### Ba2NbVO6 (P4/mmm): determination of the strain along [001] under uniaxial stress that yields a target mean nearest-neighbour distance

The strain along [001] under uniaxial stress at which the mean nearest-neighbour distance of Ba2NbVO6 (P4/mmm) equals 2.1570 Å within 0.0006 Å is sought. Calculations are carried out with PBEsol in VASP 6.6.1. Runs are possible at the following settings only: -1.5, -0.75, 0, +0.75 and +1.5 %.

The initial setting is 0 %, for which the calculation gives 2.1538 Å. So far the result is too low. It is known that stretching a crystal usually moves its atoms apart. The search is therefore moved to +1.5 %, and 2.1573 Å is obtained.

The search therefore ends, the target of 2.1570 Å having been reached within the tolerance after two runs. For a result of exactly 2.1570 Å, interpolation between the runs gives a setting of approximately +1.371 %.